Goal: the biaxial strain in the (001) plane that brings the in-plane stress of Co2Ni3Si10 (Immm) to -2.07 GPa, within 0.50 GPa. Each run is a calculation with PET-OMat-S in UPET. For reference, the settings that can be run are -2, -1, +1 and +2 %. Values in between cannot be computed directly.

The run at +1 % comes out at 2.16 GPa. So far the result is too high. It is known that more stretching needs more tensile stress. That points to -2 % as the next setting, and it gives -5.19 GPa.

The straight line through the two latest points crosses the target at roughly -0.7 %. At -1 %, the nearest setting, the value is -2.35 GPa. That is close enough to the target of -2.07 GPa, and the search stops after three runs.